Identification of a crystal with a given elastic constant C44 among crystals that contain tellurium

Among 11 crystals that contain tellurium, we seek a crystal whose elastic constant C44 equals 12.68 GPa to within 0.80 GPa. Candidates are calculated one after the other with MACE-MPA-0, using MACE 0.3.16.

The volume per atom of each candidate is known from earlier calculations and is listed in the following table.

\begin{tabular}{lr}
\hline
candidate & volume per atom (Å³) \\
\hline
Ba3GeTe4 (Pm-3m) & 40.69 \\
Mg2Zn2Te3Se (R3m) & 30.65 \\
LiInTe2 (R3m) & 33.40 \\
CuGe3TeSe3 (P4/mmm) & 22.24 \\
MgHgTeSe (P3m1) & 32.69 \\
Zn3CdTe2Se2 (P-4m2) & 28.27 \\
Pb6Te5Se (P-3m1) & 34.50 \\
Pb4TeSeS2 (R3m) & 29.94 \\
Mg2Zn3CdTe6 (P3m1) & 32.58 \\
Zn2TeS (R3m) & 24.70 \\
PbTe (rock salt) & 35.37 \\
\hline
\end{tabular}

In earlier results for crystals that contain tellurium, the volume per atom and the elastic constant C44 mostly move in opposite directions, a larger volume per atom corresponding to a lower elastic constant C44. This trend directs the search. The first calculation, for Pb6Te5Se, yields an elastic constant C44 of 30.59 GPa. Since the value is too high, the search moves to a larger volume per atom and takes Ba3GeTe4 (40.69 Å³), which yields 9.81 GPa. Too low a result calls for a smaller volume per atom. The candidate PbTe, at 35.37 Å³, gives 12.61 GPa. This is the crystal that was looked for, and the search stops here.